Screening of crystals of three elements for a target electronic permittivity

Among 11 crystals of three elements, a crystal with an electronic permittivity of 3.952, within 0.200, is sought. Candidates are calculated one after the other with PBEsol in VASP.

The band gap of each candidate, as known from earlier calculations, is listed in the following table.

| candidate | structure | band gap (eV) |
|---|---|---|
| Mg5ZnS6 | P31m | 3.10 |
| Na3BrCl2 | P-3m1 | 4.17 |
| YGa3O6 | R3 | 2.87 |
| MgBe3Se4 | P-43m | 2.59 |
| Cs2PtI4 | P4/mmm | 1.42 |
| TaTl3Se4 | I-43m | 2.01 |
| Rb4ICl3 | Pm-3m | 4.32 |
| CaMg2Sb2 | P-3m1 | 0.68 |
| Al2Se2S | Imm2 | 2.09 |
| KNbO3 | Amm2 | 1.92 |
| NaSnN | P6_3mc | 1.05 |

For crystals of three elements, it is known from earlier results that a larger band gap mostly goes with a lower electronic permittivity. Candidates are chosen with this in mind.

A first calculation was made for MgBe3Se4, giving 5.793.

That is too high, so the next candidate should have a larger band gap: Mg5ZnS6, with a band gap of 3.10 eV. It gives 4.380.

Since the result was too high, Na3BrCl2 was chosen next for its larger band gap of 4.17 eV. A value of 2.702 was obtained.

At this stage the search is considered complete, with no crystal found. The results so far, read together with the search rule, point to a band gap between 3.10 eV and 4.17 eV. No untried candidate is located in that range. Of all the results, the one for Mg5ZnS6 came closest, at 4.380. The total effort amounted to three runs.